Among 11 crystals that contain strontium, we seek one with an elastic constant C13 of 15.8 GPa within 1.0 GPa. The calculations use PET-MAD-S 1.6 as implemented in UPET, one candidate at a time.

The table gives the mean nearest-neighbour distance of the candidates, taken from earlier calculations.

| candidate | structure | mean nearest-neighbour distance (Å) |
|---|---|---|
| BaSrHf2Pt4Bi4 | R3m | 2.80 |
| BaSrMg4Sb4 | P-3m1 | 3.00 |
| KSr2AsBr2 | P-6m2 | 3.21 |
| Na2SrSiS4 | I-42m | 2.39 |
| SrPdP | P6_3/mmc | 2.69 |
| SrIn2 | P6/mmm | 3.09 |
| SrMgS2 | R-3m | 2.75 |
| SrHfCu2Sb4 | P4mm | 2.86 |
| Sr2ZnPt | R3m | 2.89 |
| SrMg2Sb2 | P-3m1 | 2.98 |
| RbSrInP2 | P-4m2 | 2.98 |

Previous results on crystals that contain strontium indicate that the elastic constant C13 is mostly lower where the mean nearest-neighbour distance is larger. The search relies on this trend. The first candidate is BaSrMg4Sb4. Its elastic constant C13 comes out as 20.4 GPa. This exceeds the target. The next candidate has a larger mean nearest-neighbour distance. We choose SrIn2, with 3.09 Å, which yields 21.4 GPa. Contrary to the trend, SrIn2 takes us further from the target. This shows that the mean nearest-neighbour distance does not decide everything. We continue. Since the value is above the target, we try KSr2AsBr2, with a larger mean nearest-neighbour distance of 3.21 Å. This gives 15.7 GPa. This crystal is therefore the one sought, and the search ends.